We want a crystal with a substitution energy of 0.515 eV, to within 0.030 eV, from a list of 9 germanium-doped crystals that contain silicon. The calculations, with PBE in VASP, go one candidate at a time.

Previous calculations have established the change in volume per atom of every candidate. These values are collected in the following table.

```
candidate  crystal structure                      defect  change in volume (%)
Si5SnC6                 P31m  Ge-doped, cell of 36 atoms                 0.807
PdSi                   P2_13  Ge-doped, cell of 32 atoms                 0.752
SnSiO4                C222_1  Ge-doped, cell of 24 atoms                -2.720
Co3RhSi4                  R3  Ge-doped, cell of 32 atoms                 0.809
Sc4Ir7Si6              Im-3m  Ge-doped, cell of 34 atoms                 0.438
MoSiAs                P4/nmm  Ge-doped, cell of 24 atoms                 0.744
TaAlSiC                  R3m  Ge-doped, cell of 28 atoms                 0.556
TiTaSi2                 Immm  Ge-doped, cell of 32 atoms                 0.583
V6GaSi                  Pm-3  Ge-doped, cell of 32 atoms                 0.542
```

Earlier results for germanium-doped crystals that contain silicon show that those with a larger change in volume per atom mostly have a higher substitution energy as well. This trend guides the choice among the candidates.

1. First in line is Ge-doped SnSiO4, with a result of -0.858 eV.
2. Since the value falls short, the search moves to Ge-doped Sc4Ir7Si6, whose change in volume per atom of 0.438 % is larger. It gives 0.522 eV.

With this, the target of 0.515 eV is met within the tolerance, and the search among the crystals is over.